Search of crystals that contain cadmium for a specified value of minimum direct gap

From a set of 9 crystals that contain cadmium, a crystal with a minimum direct gap of 1.161 eV is sought, with a tolerance of 0.100 eV. The minimum direct gap is computed for one candidate at a time using G0W0@PBEsol in VASP. The crystal structures used in these calculations had previously been relaxed with r2SCAN.

The table below gives the known mean atomic mass of every candidate.

| candidate | structure | mean atomic mass (u) |
|---|---|---|
| CdSe | zinc blende | 96 |
| MgZn2CdO4 | Pm | 41 |
| CdS | zinc blende | 72 |
| GaCdS2Cl | P2/m | 56 |
| Cd4SeS3 | P3m1 | 78 |
| CdGe2SnO7 | C2 | 44 |
| Zn3CdO4 | P-4m2 | 47 |
| CdTe | zinc blende | 120 |
| CaCdC2O6 | R-3 | 27 |

Previous calculations on crystals that contain cadmium show a tendency for the minimum direct gap to be smaller when the mean atomic mass is higher. This tendency informs the choice of the next candidate.

Starting with CaCdC2O6, the result obtained is 6.831 eV. The target has been exceeded, which calls for a higher mean atomic mass. The next candidate is CdSe, with 96 u, and the result is 1.161 eV. This crystal is therefore the one sought, and the search ends after two runs.